Calculations with optB88-vdW in SIESTA are made for one candidate after another, to find which of 16 crystals that contain hafnium has a band gap of 4.164 eV within 0.200 eV.

For each candidate, previous calculations provide the formation energy, as shown below.

| candidate | structure | formation energy (eV/atom) |
|---|---|---|
| Ba3Hf2TiO9 | P-3m1 | -3.7055 |
| Zr4HfN5 | R-3m | -2.2013 |
| Hf3Ge3N8 | Imm2 | -0.9707 |
| HfGeN2 | P4/mmm | -0.8595 |
| Zr2Hf2C3N | R-3m | -1.3933 |
| Zr2Hf2PC3 | R-3m | -1.1438 |
| ZrHf2SnO8 | Cm | -3.2782 |
| Rb2Hf2O5 | P4/mmm | -3.1001 |
| HfO2 | Pca2_1 | -3.9548 |
| Hf2SiGeO8 | I-4m2 | -3.1350 |
| HfTi4NbC6 | P3m1 | -0.9911 |
| HfTiO4 | P2/c | -3.6126 |
| SrHfO3 | cubic perovskite | -3.7816 |
| ZrHfS4 | P2/m | -1.8891 |
| HfNbSiGe | P2_1/m | -0.4869 |
| HfSnS4 | P2/m | -1.2381 |

Among crystals that contain hafnium, a higher formation energy has in earlier results mostly gone with a smaller band gap. The search makes use of this.

First, ZrHf2SnO8 is calculated, giving 3.318 eV.

The value lies below the target. The next candidate has a lower formation energy: SrHfO3, at -3.7816 eV/atom, which gives 3.701 eV.

As the value is below the target, HfO2 is tried next, having a lower formation energy (-3.9548 eV/atom). It yields 4.281 eV.

The crystal therefore meets the requirement, and the search stops after three runs.